The biaxial strain in the (100) plane is sought at which the volume per atom of B3BiO6 (C2) reaches 12.666 Å³, within 0.020 Å³. This is answered by calculations with PBE in the unnamed code. Runs are possible only at 0, +0.75, +1.5 and +2.25 %.

The starting point is 0 %. There, 12.415 Å³ is found.

The present value is too low. The side to search is set by a known relation: stretching a crystal usually gives it more volume. Accordingly +0.75 % is used. It yields 12.544 Å³.

A straight line through the last two results points to about +1.46 %. The closest available setting, +1.5 %, gives 12.675 Å³.

The result is close enough to 12.666 Å³, and the search is complete.